Task: find which of 14 crystals of space group R32 has a band gap of 7.251 eV, within 0.200 eV. Band gap is calculated one candidate at a time with LDA in CP2K 2026.2.

For each candidate, the mean nearest-neighbour distance is available from earlier calculations. The values are as follows.

```
candidate,mean nearest-neighbour distance (Å)
AlInO3,1.96
ScAlO3,1.94
V3S2,2.24
Ni3S2,2.19
AlGaO3,1.88
LaYAl2O6,1.97
LaAl2BiO6,2.00
SiO2,1.61
Zr2CdHgS6,2.47
LaYGa2O6,2.02
Zr3Te2S,2.77
GaInSe3,2.60
YAl2BiO6,1.96
Ni3Se2,2.32
```

Among crystals of space group R32, a larger mean nearest-neighbour distance has mostly gone with a smaller band gap in earlier results. The search uses this to choose candidates.

The first candidate is YAl2BiO6, with a band gap of 2.393 eV. The result is below target. Next is AlGaO3, with a smaller mean nearest-neighbour distance of 1.88 Å, giving 4.143 eV. The last two results, joined by a straight line, point to a mean nearest-neighbour distance of about 1.74 Å. Next is SiO2 (1.61 Å): 7.236 eV. The target is met within the tolerance, and this crystal ends the search.